Selecting a candidate by longitudinal speed of sound from crystals of three elements

This memo reports a search among 9 crystals of three elements for one with a longitudinal speed of sound of 6.092 km/s, to within 0.100 km/s. Candidates are calculated one after another with PET-OMat-S using UPET.

Known values of the mean nearest-neighbour distance, from earlier calculations, are as follows.

\begin{tabular}{lrr}
\hline
candidate & structure & mean nearest-neighbour distance (Å) \\
\hline
Al3Fe4Ni & Cmmm & 2.458 \\
Al2CoCu & I4/mmm & 2.490 \\
VWO5 & Pmma & 1.914 \\
SrRuO3 & cubic perovskite & 2.149 \\
Pb5SeS4 & R-3m & 3.015 \\
TiTaW2 & P4/mmm & 2.783 \\
MgSn3O4 & Amm2 & 2.114 \\
K2PtCl6 & Fm-3m & 2.610 \\
CdPb3Se4 & Pm-3m & 3.060 \\
\hline
\end{tabular}

Earlier results for crystals of three elements show that those with a larger mean nearest-neighbour distance mostly have a lower longitudinal speed of sound. This guides the choice of candidates.

Starting with Al3Fe4Ni gives a longitudinal speed of sound of 5.519 km/s.

Next, SrRuO3, picked for its smaller mean nearest-neighbour distance of 2.149 Å because the last value was too low. It returns 6.064 km/s.

Target of 6.092 km/s met. This crystal is the one the search was after.